This entry searches 9 crystals that contain antimony for one whose mean nearest-neighbour distance is 2.559 Å to within 0.030 Å. Candidates are calculated one after another with PBE, using VASP 6.6.1. The candidates are listed below together with their known mean atomic mass.

| candidate | structure | mean atomic mass (u) |
|---|---|---|
| Ge2Sb2Se5 | Cm | 87.1 |
| AlCo2Sb | Pmn2_1 | 66.7 |
| La4PbSb2 | I-42d | 143.8 |
| MoSb2 | Pnnm | 113.2 |
| CsSb2S4 | P-1 | 72.1 |
| FeSbS4 | Cmmm | 51.0 |
| K2Mg2SbP | P3m1 | 46.6 |
| Al3Ga2BSb6 | P3m1 | 80.1 |
| LaSb | rock salt | 130.3 |

Earlier results for crystals that contain antimony point to a tendency for the mean nearest-neighbour distance to be larger when the mean atomic mass is higher, and the search makes use of this.

The calculation for Al3Ga2BSb6, the first candidate, yields a mean nearest-neighbour distance of 2.592 Å. That is too high, so a crystal with a lower mean atomic mass is chosen next: AlCo2Sb, whose mean atomic mass is 66.7 u. It gives 2.488 Å. Following a straight line through the last two results, the target should lie at a mean atomic mass of about 75.8 u. The nearest candidate still available is CsSb2S4, with 72.1 u, and it gives 2.556 Å. This result lies within the tolerance, and the crystal is the one sought.